The search covers 11 crystals of two elements, with the goal of a volume per atom of 31.5 Å³ within 1.0 Å³. One candidate at a time is calculated with PBE, run in VASP.

The table below gives the known mean atomic mass of every candidate.

```
candidate,mean atomic mass (u)
Zr7B (R-3),81
Zn3Cl2 (R-3m),53
InSb (P4/nmm),118
CsTa (P4/mmm),157
Ba3Ge (Cu3Au type),121
CoGe3 (P4/mmm),69
Pr3Mo (P4/mmm),130
RbBr (P3_221),83
HfB2 (Amm2),67
Zn3C4 (Pm-3m),35
SnTe (Pmmm),123
```

Previous work on crystals of two elements indicates that a higher mean atomic mass usually accompanies a larger volume per atom. This relation helps decide which candidate to try next.

The search starts with Zr7B. Its calculated volume per atom is 21.7 Å³.

To raise the value toward the target, we move to a higher mean atomic mass with InSb, whose mean atomic mass is 118 u. Its result is 27.6 Å³.

A straight line through the last two results puts the target at a mean atomic mass of about 142 u. Of the candidates left, Pr3Mo (130 u) comes nearest, and it gave 28.8 Å³.

A straight line through the last two results puts the target at a mean atomic mass of about 157 u. Of the crystals left, CsTa comes nearest (157 u), and it gives 31.6 Å³.

Its result matches the target of 31.5 Å³ within the tolerance, so the search stops after four runs with this crystal.